Finding the biaxial strain in the (001) plane that gives CdSe (zinc blende) a chosen volume per atom

PBEsol calculations in ABINIT are used to find the biaxial strain in the (001) plane at which the volume per atom of CdSe (zinc blende) equals 28.06 Å³ to within 0.03 Å³. Runs are available at -1.6, -0.8, 0, +0.8 and +1.6 % and at no other settings.

At 0 %, the starting point, the calculation yields 28.14 Å³. The value obtained so far is too high. Since stretching a crystal usually gives it more volume, the next run uses -1.6 %, which gives 27.87 Å³. Fitting a straight line through the last two runs, we expect the target near -0.47 %. The closest setting available is -0.8 %, and there the result is 28.01 Å³. The target of 28.06 Å³ is bracketed by the results of the adjacent settings -0.8 % and 0 %, and neither result lies within the tolerance. This ends the search without a match. The best available is -0.8 %, with 28.01 Å³, while a straight line between the two results gives about -0.49 % as the setting that would reach the target.